The task is to find the share of Se replaced by S at which the density of Rb2Se (antifluorite) reaches 2.97 g/cm³, within 0.01 g/cm³. We answer it with PBE calculations in Quantum ESPRESSO. Here the available settings are 0, 25, 50, 75 and 100 %, and results exist for no others.

The search opens with a run at 75 %, which gives 2.89 g/cm³. This is too low, and with a single run it is not clear which way to go, so a second run is made at 50 %. It gives 2.97 g/cm³. The result agrees with 2.97 g/cm³ to within the tolerance, and no further runs are needed.